### A search among crystals of space group Cm for a given bulk modulus

We look among 12 crystals of space group Cm for one with a bulk modulus of 66 GPa, within 2 GPa. The bulk modulus is calculated for one candidate at a time, with PET-MAD-S 1.6+D3(BJ) in UPET 0.3.1.

Earlier calculations provide the following values of volume per atom.

<table>
<tr><th>candidate</th><th>volume per atom (Å³)</th></tr>
<tr><td>InB5PN5</td><td>12.638</td></tr>
<tr><td>Li6La2SeC2S</td><td>14.924</td></tr>
<tr><td>Hf2Se3S</td><td>24.541</td></tr>
<tr><td>SbAsTe2Se</td><td>28.602</td></tr>
<tr><td>ZrSnSe3S</td><td>25.413</td></tr>
<tr><td>SbP5</td><td>21.364</td></tr>
<tr><td>Bi4Te3S3</td><td>30.082</td></tr>
<tr><td>AlB5PN5</td><td>11.627</td></tr>
<tr><td>AlGaSe3</td><td>22.162</td></tr>
<tr><td>GaB5PN5</td><td>12.027</td></tr>
<tr><td>BiSbSe3</td><td>27.904</td></tr>
<tr><td>Tl2Pt4Bi3I3</td><td>28.430</td></tr>
</table>

This trend holds for crystals of space group Cm in earlier results: a larger volume per atom mostly means a lower bulk modulus. It guides the next choice. We start with GaB5PN5. It gives 79 GPa. This is too high, so a crystal with a larger volume per atom is next: InB5PN5, with 12.638 Å³. It gives 75 GPa. Since the value is too high, we try Li6La2SeC2S. Its volume per atom of 14.924 Å³ is larger. The result is 65 GPa. This is the crystal sought. In total, three runs were made.